**Selection from crystals that contain zinc for a given maximum zone-centre phonon frequency without LO shift**

Search among 8 crystals that contain zinc for a maximum zone-centre phonon frequency without LO shift of 438 cm⁻¹ within 10 cm⁻¹, calculating one candidate at a time with rVV10 in VASP. Each candidate already has a calculated mean nearest-neighbour distance, listed below.

```json
[
  {"candidate": "ZnS", "structure": "zinc blende", "mean nearest-neighbour distance (Å)": 2.3636},
  {"candidate": "HfZnGe2O5", "structure": "P3m1", "mean nearest-neighbour distance (Å)": 2.0475},
  {"candidate": "CdZnS2", "structure": "P-6m2", "mean nearest-neighbour distance (Å)": 2.4062},
  {"candidate": "YZn", "structure": "CsCl type", "mean nearest-neighbour distance (Å)": 3.1042},
  {"candidate": "ZnGe2SnO5", "structure": "P3m1", "mean nearest-neighbour distance (Å)": 2.0595},
  {"candidate": "ZnSnO2", "structure": "P4mm", "mean nearest-neighbour distance (Å)": 2.0955},
  {"candidate": "ZnH6C2", "structure": "P2_1/c", "mean nearest-neighbour distance (Å)": 1.1945},
  {"candidate": "Zn2Al2Se5", "structure": "P-3m1", "mean nearest-neighbour distance (Å)": 2.4862}
]
```

The choice is guided by earlier results for crystals that contain zinc: where the mean nearest-neighbour distance is larger, the maximum zone-centre phonon frequency without LO shift is mostly lower. Beginning with ZnH6C2, the result is 3027 cm⁻¹. To bring the result down, Zn2Al2Se5 was tried, having a larger mean nearest-neighbour distance of 2.4862 Å. It gives 440 cm⁻¹. This is the crystal sought, found after two runs.